**Finding the biaxial strain in the (001) plane that gives Si7Ge (P-43m) a chosen density**

We want the density of Si7Ge (P-43m) to come to 2.72 g/cm³, give or take 0.01 g/cm³, by changing the biaxial strain in the (001) plane. Each run is a calculation with PET-OMat-S in UPET 0.3.1. Only the following settings are available for runs: -2.25, -1.5, -0.75 and 0 %.

We begin at 0 % and obtain 2.69 g/cm³.

Here stretching a crystal usually lowers its density. With the value so far too low, that places the next run at -1.5 %, and the result there is 2.74 g/cm³.

If the value changes linearly, the target lies at about -0.90 %. So we take -0.75 %, the nearest setting, and find 2.72 g/cm³.

Since this is within the tolerance, the search is finished after three runs.